I look among 8 crystals that contain sulfur for one with an effective hole mass of 0.349 mₑ, within 0.010 mₑ. Each candidate is calculated separately with PBE+D3(BJ) in SIESTA. All calculations start from structures relaxed with another method, PBE. Here is the band gap of each candidate, as known from previous calculations.

| candidate | band gap (eV) |
|---|---|
| Mg2Zn2TeS3 (Pmm2) | 1.164 |
| ZnCdSeS (P3m1) | 0.848 |
| Cd7Te2Se2S3 (Imm2) | 0.435 |
| La3AgSiS7 (P6_3) | 1.906 |
| MgZn2Cd3S6 (P3m1) | 1.533 |
| Zn5SeS4 (R3m) | 1.723 |
| Zn2Cd2TeS3 (Pmm2) | 0.520 |
| Mg3Cd3SeS5 (P3m1) | 1.793 |

I choose the candidates using a trend from earlier results: among crystals that contain sulfur, the effective hole mass is mostly larger where the band gap is larger.

I begin the search with Mg3Cd3SeS5 and obtain 0.567 mₑ. Too high. The next candidate should have a smaller band gap, so I pick MgZn2Cd3S6 (1.533 eV), which gives 0.504 mₑ. The last two results, joined by a straight line, point to a band gap of about 0.893 eV. I pick ZnCdSeS, the nearest remaining candidate with 0.848 eV, which gives 0.343 mₑ. This is the crystal I was after, which ends the search.